**Finding the pressure that gives Cs2Pb2I3Cl3 (P-4m2) a set minimum direct gap**

VASP calculations with PBE guide the search. The target is a minimum direct gap of 1.390 eV for Cs2Pb2I3Cl3 (P-4m2), within 0.020 eV. We vary the pressure. We can run the calculation only at 0, 1.5, 3 and 6 GPa.

Run one uses 0 GPa and yields 1.889 eV. The first run used a setting at one end of the range and gave a value that is too high. Only settings on one side remain. The next run therefore uses 1.5 GPa, which gives 1.756 eV. The last two runs give a linear estimate of about 5.6 GPa. We choose 6 GPa, the closest setting, and find 1.390 eV. We are within the tolerance now, and the search stops after three runs.